I was looking for one among 15 crystals of space group Pmm2 that contain carbon with a bulk modulus of 74.38 GPa, to within 10.00 GPa. Each candidate was calculated in turn in MACE using MACE-MPA-0.

The table below lists the volume per atom of each candidate, taken from earlier calculations.

```
candidate,volume per atom (Å³)
NbCrW2C4,10.2
Ta2SiC,14.5
Si2Ge3Pb2C,22.8
GeSnPb3C3,20.7
Ta2WMoC4,10.8
TiNbCN,10.9
VWC2,9.8
TaNbC2,11.7
HfNbW2C4,11.2
Ti2SiC,13.4
CrW2MoC4,9.9
NbCrSiC,12.2
NbVCN,10.2
TiNbW2C4,10.7
Nb2RuWC4,10.7
```

Earlier results for crystals of space group Pmm2 that contain carbon showed that those with a larger volume per atom mostly had a lower bulk modulus, so I used that to guide the choice. The first candidate was NbCrW2C4, and its bulk modulus came out as 349.73 GPa. The result was above the target, so the next candidate needed a larger volume per atom. I chose GeSnPb3C3 (20.7 Å³), which gave 79.13 GPa. That matched the target of 74.38 GPa within the tolerance, which made this crystal the answer.